Matching a wanted band gap across crystals of two elements

Among 12 crystals of two elements, we look for one with a band gap of 3.72 eV, to within 0.20 eV. Candidates are calculated one after another with BLYP in the unnamed plane-wave code. Previous calculations supply the volume per atom for all candidates. They are collected in the following table.

| candidate | volume per atom (Å³) |
|---|---|
| LiF (rock salt) | 8.5 |
| HgS (zinc blende) | 28.9 |
| Ag2O (Pn-3m) | 19.6 |
| MgO (rock salt) | 9.8 |
| AlN (zinc blende) | 10.8 |
| Li2S (antifluorite) | 15.9 |
| CaS (rock salt) | 24.2 |
| CdTe (zinc blende) | 38.7 |
| InAs (zinc blende) | 31.5 |
| BP (zinc blende) | 12.1 |
| CdO (rock salt) | 14.1 |
| SrTe (rock salt) | 39.9 |

Guide for the search: in earlier results for crystals of two elements, a larger volume per atom mostly came with a smaller band gap.

The first candidate is LiF, with a band gap of 8.90 eV. This is too high, so the next candidate has a larger volume per atom: InAs, at 31.5 Å³. It gives 0.00 eV. Joining the last two results by a straight line gives a volume per atom of about 21.9 Å³. Among those left, Ag2O, at 19.6 Å³, is nearest. Its result is 0.00 eV. The result is too low. With a smaller volume per atom of 9.8 Å³, MgO is next and gives 4.62 eV. Linear estimate for the volume per atom: about 11.7 Å³. The nearest remaining candidate, BP at 12.1 Å³, gives 1.58 eV. The linear estimate from the last two results places the target near a volume per atom of 10.5 Å³. The closest candidate left is AlN (10.8 Å³), which yields 3.66 eV. That meets the tolerance. The search ends here after six runs.